Target: a minimum direct gap of 2.38 eV ± 0.01 eV for Ba2ZrTiO6 (P4mm). Setting varied: biaxial strain in the (001) plane. Method: AM05 in ABINIT 10.8.3. Before the property calculations, each structure was relaxed with PBEsol. Runs are available only at -3, -1.5, 0, +1.5 and +3 %.

We begin at -3 % and obtain 2.55 eV. The first result, obtained at the outermost setting, exceeds the target. All remaining settings therefore lie in one direction, and the next run, with -1.5 %, gives 2.49 eV. A linear estimate from the last two runs puts the target near +1.3 %. The closest setting available is +1.5 %, and it yields 2.38 eV. The search is complete after three runs, since this value is within the tolerance.